This search looks for the biaxial strain in the (100) plane that brings the in-plane stress of ZrHf3Se8 (C2/m) to 1.30 GPa, within 0.30 GPa, using PET-OMat-S+D3(BJ) in UPET 0.3.1. The settings open to us are limited to -2, -1, +1 and +2 %.

A first calculation at -2 % yields -2.79 GPa. Next run: -1 %, chosen because the value is too low and more stretching needs more tensile stress. It gives -1.44 GPa. Drawing a straight line through the last two results puts the target near +1.0 %. Next run at +1 %, the nearest available, gives 1.35 GPa. Close enough to 1.30 GPa, and the search stops here.